Our goal here is a density of states near the Fermi level of 0.88 states/eV per atom for Re (hcp), within 0.01 states/eV per atom. We vary the biaxial strain in the (0001) plane and calculate each setting with PBE in SIESTA. We can only run calculations at -2.4, -1.2, 0, +1.2 and +2.4 %, so those are the settings we have to work with.

Running first at 0 %, we get 0.81 states/eV per atom. That lands below the target. To see which way to go, we run a second time at +2.4 % and get 0.95 states/eV per atom. A straight line through the last two runs hits the target at about +1.2 %. The nearest setting we can use is +1.2 %, and it gives 0.88 states/eV per atom. Close enough: the result sits within the tolerance, so the search ends here.